## Tuning the share of Co replaced by Cu to reach a chosen volume per atom in Co5IrWMo (Amm2)

Which share of Co replaced by Cu brings the volume per atom of Co5IrWMo (Amm2) to 12.9 Å³? We accept anything within 0.1 Å³. To find out, we run PBEsol in VASP 6.6.1. There are runs at 0, 20, 60, 80 and 100 %. Those are the only settings we can use.

We start at 60 %. The result is 12.5 Å³. We are below the target. To learn which way to move, we run at 80 %. The result is 12.7 Å³. Still short of the target, though moving the right way. At 100 % we get 12.9 Å³. This is close enough to 12.9 Å³. We are done, after three runs.

The table below lists every run described so far. They appear in the order in which they were done.

| share replaced (%) | volume per atom (Å³) |
|---|---|
| 60 | 12.5 |
| 80 | 12.7 |
| 100 | 12.9 |